### Target in-plane stress for NaLiB2F8 (Amm2): search over biaxial strain in the (010) plane

At which biaxial strain in the (010) plane does the in-plane stress of NaLiB2F8 (Amm2) come to -0.457 GPa, within 0.040 GPa? Calculations with PBEsol in VASP are used to answer this. Runs can be performed at -1, -0.5, +0.5 and +1 %, and at no other setting.

Run 1 is made at -0.5 % and gives -0.217 GPa.

It is known that more stretching needs more tensile stress. As the value was too high, the search moved to -1 %, and the result was -0.451 GPa.

This lies within the tolerance of the target value, and the search ends here.